For In5As3P2 (C2), the share of P replaced by Sb is varied until the lattice parameter b comes to 6.075 Å within 0.010 Å, with each run calculated by PET-MAD-S 1.6 in UPET. At present, the calculations can be carried out at 0, 25, 50, 75 and 100 % only.

The first run, at 75 %, gives 6.208 Å. That is too high, and one run does not show which way to go, so a second run follows at 100 %. It gives 6.272 Å. Following a linear estimate from the last two results, the target lies near 23 %, so the next run is at 25 %. It gives 6.080 Å. The search is complete after three runs, since the value meets the tolerance.